Goal: among 8 crystals that contain tin, find one with a minimum direct gap of 2.9 eV, within 0.1 eV. Minimum direct gap is calculated one candidate at a time with PBEsol in GPAW.

Formation energy of the candidates, from earlier calculations:

```
candidate,structure,formation energy (eV/atom)
Ca2ZrSnO6,Fm-3m,-2.72
Si3SnO8,P3m1,-2.32
ZrSnN2,Ima2,-0.77
TiNiSn,half-Heusler,-0.60
HfSi2SnO8,Pmmm,-2.54
Ti3SnO8,P-4,-2.57
K2SnSe3,P-1,-0.86
ZnSn2F6,Immm,-2.16
```

For crystals that contain tin, a higher formation energy has mostly gone with a smaller minimum direct gap in earlier results. That trend steers the selection. Starting with HfSi2SnO8, the minimum direct gap comes out as 1.9 eV. The result is below target, so Ca2ZrSnO6, with a lower formation energy of -2.72 eV/atom, is next. It gives 3.8 eV. The last two points, joined by a straight line, reach the target at formation energy ≈ -2.63 eV/atom. Next Ti3SnO8 (-2.57 eV/atom): 3.7 eV. Search closed without a match. From the results so far and the selection rule, the wanted crystal should have a formation energy between -2.57 eV/atom and -2.54 eV/atom, but none of the untried candidates falls in that range. Closest result: 3.7 eV for Ti3SnO8.